### Search over uniaxial strain along x for a wanted volume per atom of WSe2 (P6_3/mmc)

It was to be found at which uniaxial strain along x the volume per atom of WSe2 (P6_3/mmc) comes to 18.70 Å³, within 0.03 Å³. For this, calculations were run with PBEsol in the unnamed plane-wave code. The settings at which runs are possible are limited to -3, -2.4, -1.8, -1.2, -0.6 and 0 %.

First, a run at -2.4 % was made, giving 18.25 Å³. Because the result so far was too low and stretching a crystal usually gives it more volume, -0.6 % was chosen next. It gave 18.58 Å³. A straight line through the last two runs reaches the target at about +0.05 %. The nearest available setting, 0 %, was run next and gave 18.69 Å³. This agrees with the target of 18.70 Å³ within the tolerance. In total, three runs were made.